Finding a target minimum direct gap among crystals that contain germanium

I want to find which of 10 crystals that contain germanium has a minimum direct gap of 0.4 eV, within 0.1 eV. I calculate the minimum direct gap for one candidate at a time with PBEsol in GPAW.

Listing the formation energy of each candidate, taken from calculations done before:

| candidate | structure | formation energy (eV/atom) |
|---|---|---|
| SiGeSnPbO8 | P2 | -1.6630 |
| Si4Ge5Sn | Imm2 | 0.0426 |
| Ca4GeBr4 | P-43m | -1.4208 |
| SiGe | I2_12_12_1 | 0.0138 |
| ZnCdGeO4 | Imma | -1.4898 |
| HfTi2GeO8 | Pmmm | -2.8044 |
| TiGeO3 | R-3 | -2.3240 |
| Si3GeSnC3 | C2 | 0.2668 |
| CaGeH2O4 | I-42d | -1.9074 |
| Hf2TiGeO8 | P2/m | -2.9152 |

I go by a trend among crystals that contain germanium: a higher formation energy usually comes with a smaller minimum direct gap. Candidate 1 is SiGeSnPbO8. Result: 1.0 eV. Too high. I moved to Ca4GeBr4, whose formation energy is higher (-1.4208 eV/atom), and got 0.4 eV. This is within tolerance, so the search ends here after two runs.